I looked for a crystal among 15 crystals that contain cobalt with a volume per atom of 17.787 Å³, give or take 0.400 Å³. Each candidate was calculated in turn with PET-OMat-S in UPET. This table gives the mean atomic mass of each candidate, known before the search.

```
candidate,structure,mean atomic mass (u)
MnAlCoCu,P4mm,51.1
Ga2Co3Sn2,Immm,79.1
Co2Pt2SiSn3,Pm,111.5
Al8CoNiPt2Ru4,I4/mmm,70.5
ZrCoH3,Cmcm,30.6
GaFe2Co,Heusler,60.1
MnCr3Co4Ge4,C2/m,61.4
Co2Ni,I4/mcm,58.9
Zn8Co5,I-43m,62.9
SrCo2Ge2,I4/mmm,70.1
Ta2CoNiSi2,R3m,89.3
CoNiW2,P4/mmm,121.3
CoH,rock salt,30.0
TiTaCo12W2,Amm2,81.5
Co2NiCu,P3m1,60.0
```

Among crystals that contain cobalt, a higher mean atomic mass has mostly gone with a larger volume per atom in earlier results, so I let that guide which candidate to try.

I began with GaFe2Co and got 11.931 Å³.

Since the result is below the target, I picked Co2Pt2SiSn3, with a higher mean atomic mass of 111.5 u. Its result is 17.724 Å³.

This crystal is the match, and the search is finished after two runs.